### Setting the volume per atom of SrSbSe2F (P4/nmm) with the biaxial strain in the (001) plane: a worked example

Our task concerns SrSbSe2F (P4/nmm). We look for the biaxial strain in the (001) plane at which its volume per atom is 23.0 Å³, within 0.1 Å³. The calculations use revPBE+D3(BJ) and run in CP2K 2026.2. Only the following settings can be chosen for a run: -2.4, -1.2, 0, +1.2 and +2.4 %.

The first run is at 0 %. It gives 23.6 Å³. The current value is too high. Here the physics helps, since stretching a crystal usually gives it more volume. The next setting is therefore -1.2 %. It gives 23.3 Å³. Let us use a straight line through the last two results. It suggests about -2.4 %. The closest setting we can run is -2.4 %. The result there is 23.0 Å³. This is within the tolerance. So the search stops here.

Let us gather all the runs in one place. The table below shows them in the order they were made.

| strain (%) | volume per atom (Å³) |
|---|---|
| 0 | 23.6 |
| -1.2 | 23.3 |
| -2.4 | 23.0 |